A volume per atom of 16.88 Å³, within 0.30 Å³, is the target. The 8 candidates are crystals of space group Imm2 that contain phosphorus, and each is calculated individually with PET-OMAD-S+D3(BJ) in UPET.

For all candidates, the mean atomic mass is known in advance. It is listed in the following table.

| candidate | mean atomic mass (u) |
|---|---|
| In3As2P | 87.55 |
| ZrHfGa2P4F2 | 57.11 |
| Ga2In3AsP4 | 68.27 |
| Al5As2P3 | 37.77 |
| Al3In2As4P | 64.12 |
| Al2BP3 | 26.28 |
| Al3Sb2P | 59.24 |
| B4PN3 | 14.53 |

Earlier results for crystals of space group Imm2 that contain phosphorus point to a relation between mean atomic mass and volume per atom. A higher mean atomic mass mostly comes with a larger volume per atom. The search is guided by this relation. The search starts with Al3Sb2P, which gives 25.05 Å³. The result is above the target. The next candidate, Al2BP3, has a lower mean atomic mass of 26.28 u and gives 16.72 Å³. This crystal is therefore the one that was sought.